Among 11 crystals of space group P2_1/m, one with a minimum direct gap of 0.5 eV (tolerance 0.1 eV) is sought. Candidates are calculated one after the other with r2SCAN in VASP. Before these calculations, all structures were relaxed with PBEsol. The following table lists the candidates together with their known mean atomic mass.

```
candidate,mean atomic mass (u)
BaTeO3,63
Li2SiSnCO7,24
Ge2SiN4,33
Na2SiSnCO7,26
Rb2AgPO4,47
ZrHfS4,66
LaYO3,55
K2SiSnCO7,29
ZnSnO2,54
RbHO,34
ZrTiSe4,76
```

The choice of candidates is guided by earlier results for crystals of space group P2_1/m, in which a higher mean atomic mass mostly came with a smaller minimum direct gap. Starting with Ge2SiN4, we obtain a minimum direct gap of 3.5 eV. The result lies above the target. We therefore move to a higher mean atomic mass and calculate ZrTiSe4 (76 u), which yields 0.5 eV. It matches the target of 0.5 eV within the tolerance, and the search stops after two runs.